Finding the biaxial strain in the (001) plane that gives CsCdF3 (cubic perovskite) the right volume per atom

The question is which biaxial strain in the (001) plane gives CsCdF3 (cubic perovskite) a volume per atom of 18.602 Å³, within a tolerance of 0.050 Å³. Each step is a calculation with SevenNet-0, carried out in SevenNet. Runs are available at -2, -1, 0, +1 and +2 % and at no other settings.

The first run, at 0 %, gives 19.063 Å³.

It is known that stretching a crystal usually gives it more volume. Since the value found so far is too high, the search shifts accordingly to −2 %, where the result is 18.597 Å³. The result sits close enough to the target to count as a hit, and the search finishes after two runs.